For ScGa2InO6 (R3), the pressure is sought at which the volume per atom equals 10.50 Å³ within a tolerance of 0.04 Å³. The volume per atom is calculated with MACE-MPA-0 using MACE. Calculations are available only at 0, 3, 6 and 12 GPa.

The search begins at 0 GPa, where the result is 11.21 Å³. The value obtained so far is too high. Since pressure lowers the volume per atom, the next setting is 6 GPa, which gives 10.82 Å³. A straight line through the last two runs reaches the target at about 10.9 GPa. The nearest available setting lies at 12 GPa, where the result is 10.49 Å³. This satisfies the tolerance. The search therefore ends, having required three runs in total.